This entry looks for the strain along [100] under uniaxial stress at which CoNiSi4 (P4/mmm) has a volume per atom of 12.920 Å³, within 0.005 Å³. The runs use PBE in VASP. Runs are available only at -2.25, -1.5, -0.75 and 0 %.

First run: 12.994 Å³ at 0 %. A value that is too high calls for a change of setting. It is known that stretching a crystal usually gives it more volume. This points to -0.75 %. With -0.75 %, the value is 12.954 Å³. The last two points, joined by a straight line, meet the target at about -1.39 %. The closest setting on offer is -1.5 %. There the value is 12.922 Å³. The result meets the target within the tolerance. No further runs are needed.